To find which of 12 crystals of space group R-3m that contain nitrogen reaches a minimum direct gap of 1.541 eV within 0.060 eV, the candidates are calculated one after another with SIESTA 5.4.2 at the LDA level. Before these calculations, all structures were relaxed using PBE. Listed below is the known mean atomic mass of each candidate crystal.

| candidate | mean atomic mass (u) |
|---|---|
| Y3InN4 | 54.7 |
| MgAl2N2 | 21.3 |
| Al3Ga2N5 | 29.0 |
| Y2Sc2Al3N7 | 31.9 |
| Y3GaN4 | 49.1 |
| CaCN2 | 20.0 |
| ZrRuN2 | 55.1 |
| Sc3Ga2N5 | 34.4 |
| Y3AlN4 | 43.7 |
| Sc3InN4 | 38.2 |
| ScAlN2 | 25.0 |
| Y3Ga2N5 | 47.6 |

The choice of candidates was guided by earlier results for crystals of space group R-3m that contain nitrogen, in which a higher mean atomic mass is mostly accompanied by a smaller minimum direct gap. Beginning with Y3Ga2N5, one obtains a minimum direct gap of 0.796 eV. Since the target is undershot, the next candidate is Sc3InN4, whose mean atomic mass is lower at 38.2 u, and it returns 1.571 eV. The calculation for Sc3InN4 gives 1.571 eV, which meets the target, so two runs suffice.